Search over biaxial strain in the (001) plane for a target in-plane stress of TiH (P4_2/mmc)

Which biaxial strain in the (001) plane gives TiH (P4_2/mmc) an in-plane stress of 1.93 GPa, to within 0.50 GPa? This is determined by calculations with PBEsol in VASP. Runs are possible at -2.4, -1.2, +1.2 and +2.4 % only.

At -2.4 %, the result is -5.22 GPa.

Because more stretching needs more tensile stress, a value that is too low calls for a move toward +1.2 %. That run gives 2.25 GPa. That meets the target of 1.93 GPa. Search complete.